I want to find which of the 10 crystals that contain boron reaches an effective hole mass of 0.805 mₑ, within 0.030 mₑ. To answer this I calculate one candidate at a time with r2SCAN+rVV10 in VASP 6.6.1. I collected the minimum direct gap of the candidates from earlier calculations in the following table.

| candidate | minimum direct gap (eV) |
|---|---|
| GaB2PN2 (Amm2) | 1.28 |
| GaBP2 (P3m1) | 1.33 |
| Al2B4P3N3 (Amm2) | 1.55 |
| GaB2PN2 (I-4m2) | 1.16 |
| AlB5P3N3 (Amm2) | 0.83 |
| B3AsN2 (R32) | 1.93 |
| AlGa2BN4 (P3m1) | 3.06 |
| GaB2N3 (Fmm2) | 4.12 |
| GaBAsN (Amm2) | 1.92 |
| B2PN (C2/m) | 1.47 |

Among crystals that contain boron, a larger minimum direct gap has mostly gone with a larger effective hole mass in earlier results, so I chose the next candidate on that basis.

The first candidate is AlB5P3N3, with an effective hole mass of 0.247 mₑ.

The value lies below the target, which points to a larger minimum direct gap. The next candidate is AlGa2BN4, with 3.06 eV, and it yields 0.815 mₑ.

That matches the target of 0.805 mₑ, and the search ends after two runs.